## Solving for biaxial strain in the (0001) plane at a prescribed density of In3SbAsN (P3m1)

Question: at which biaxial strain in the (0001) plane does the density of In3SbAsN (P3m1) reach 5.897 g/cm³, within 0.009 g/cm³? Answered by calculations with PET-MAD-S 1.6 in UPET. Only the settings -0.8, 0, +0.8 and +1.6 % are available for calculation.

First result, at 0 %, is 6.021 g/cm³.

It is known that stretching a crystal usually lowers its density. With the value too high, the search moves to +0.8 %, which gives 5.960 g/cm³.

A straight line through the last two runs reaches the target at about +1.63 %. The nearest available setting is +1.6 %, which gives 5.898 g/cm³.

This is within the tolerance, and the search ends.